## Search among crystals of two elements for a specified transverse speed of sound

This section describes a search among 10 crystals of two elements for a transverse speed of sound of 1.2 km/s (tolerance 0.1 km/s). Candidates were calculated sequentially with SevenNet-l3i5 in SevenNet.

The following table lists, for each candidate, the volume per atom established in earlier calculations.

```
candidate	volume per atom (Å³)
Co3Ru4 (R-3m)	12.71
GaRu3 (P6_3/mmc)	14.10
ScN (zinc blende)	14.66
PbTe (rock salt)	35.41
FeCu3 (P4/mmm)	11.95
GaN (zinc blende)	11.76
In2O3 (R-3c)	13.27
NbC (rock salt)	11.43
SiGe9 (Imm2)	23.38
MgAu (CsCl type)	18.11
```

Previous results for crystals of two elements show a general tendency for the transverse speed of sound to be lower when the volume per atom is larger, and candidates were chosen with this in mind. We began with GaRu3, obtaining a transverse speed of sound of 1.0 km/s. Since the result is too low, a candidate with a smaller volume per atom was selected, namely Co3Ru4 (12.71 Å³), which gives 2.9 km/s. As the result exceeds the target, we turned to In2O3, whose volume per atom is larger (13.27 Å³). The calculated value is 2.9 km/s. Although the rule guiding the search, combined with the results of three runs, indicates that the desired crystal should have a volume per atom of between 13.27 Å³ and 14.10 Å³, none of the candidates still to be tried lies in that range, and the search therefore ends here. The value closest to the target of 1.2 km/s was 1.0 km/s, for GaRu3.